### A target minimum direct gap among crystals that contain nitrogen

Calculations with G0W0@PBE in VASP are used, one candidate at a time, to find which of 16 crystals that contain nitrogen has a minimum direct gap of 3.67 eV to within 0.20 eV. Prior to the calculations reported here, each structure was relaxed with PBE. The mean atomic mass is already known for every candidate and is listed below.

```
candidate   structure  mean atomic mass (u)
Al3BN4           P3m1                    18
GaBPN            P3m1                    31
LiPN2           I-42d                    16
InP2N3             Cm                    36
Sc2GaN3        I4/mmm                    34
InBN2            P3m1                    38
Ca3SbN          Pm-3m                    51
YAlGaN3          Imm2                    38
GaInB2N4        P-42m                    33
NbNO           I4_1md                    41
Sc3GaIn2N6         R3                    43
Y2Sc3GaN6          R3                    39
ScAl3N4         Pm-3m                    23
Si2N2O         Cmc2_1                    20
AlN         rock salt                    20
Sc3GaN4        P4/mmm                    33
```

Earlier results for crystals that contain nitrogen show that those with a higher mean atomic mass mostly have a smaller minimum direct gap. This guides the choice among the candidates. With Sc3GaN4 as the first candidate, the result is 1.20 eV. Next comes Si2N2O, chosen for its lower mean atomic mass of 20 u because the last result was too low, and it yields 6.96 eV. Since the value is too high, a crystal with a higher mean atomic mass is chosen next. This is GaBPN, with 31 u, and it gives 1.41 eV. From a straight line through the last two points, a mean atomic mass of about 27 u should meet the target. The nearest candidate left is ScAl3N4, at 23 u, giving 3.59 eV. Here the tolerance is met, and this crystal is the one that was looked for.